**On the biaxial strain in the (001) plane required for a chosen mean nearest-neighbour distance in Si3GeSn2N8 (Pm)**

This search looks for the biaxial strain in the (001) plane at which the mean nearest-neighbour distance of Si3GeSn2N8 (Pm) equals 1.7931 Å, with a tolerance of 0.0008 Å. The calculations are done with PBEsol in VASP. Only the settings 0, +1.2, +2.4 and +3.6 % can be computed.

The first run, at 0 %, gives 1.7906 Å. The value so far is too low. Since stretching a crystal usually moves its atoms apart, the next setting is +2.4 %. It gives 1.7993 Å. A straight line through the last two runs reaches the target at about +0.7 %. The nearest available setting is +1.2 %, which gives 1.7947 Å. The results for 0 % and +1.2 %, two neighbouring settings, enclose the target of 1.7931 Å, yet neither is within the tolerance. No setting is found. The best available is +1.2 %, with 1.7947 Å. Linear interpolation between the two suggests about +0.7 %.